## Looking among crystals that contain aluminium for one with the wanted minimum direct gap

The task is to pick out, from 9 crystals that contain aluminium, a crystal whose minimum direct gap is 1.086 eV within 0.100 eV. Each candidate is calculated in turn with PBEsol, using ABINIT 10.8.3.

For every candidate the mean atomic mass is already available, as shown in the following table.

| candidate | mean atomic mass (u) |
|---|---|
| AlN (zinc blende) | 20.49 |
| Al3BiO6 (Pm) | 38.59 |
| AlBSbAs (R3m) | 58.62 |
| AlGa2In2P5 (R3m) | 55.09 |
| Al4GaAsP4 (Cm) | 37.65 |
| LaAlO3 (R-3c) | 42.78 |
| AlB2Sb3 (I-4m2) | 68.98 |
| LuAl3O6 (R3) | 35.19 |
| InAlSb2 (P-4m2) | 96.33 |

In earlier results for crystals that contain aluminium, the ones with a higher mean atomic mass were mostly the ones whose minimum direct gap was smaller, and that guided the order of the search.

The first calculation, for AlB2Sb3, gave 0.194 eV. Since the result is below the target, I moved to a lower mean atomic mass and took AlBSbAs (58.62 u), which gave 1.149 eV. Since that is close enough to 1.086 eV, this crystal is the one the search was meant to find, and the search ends after two runs.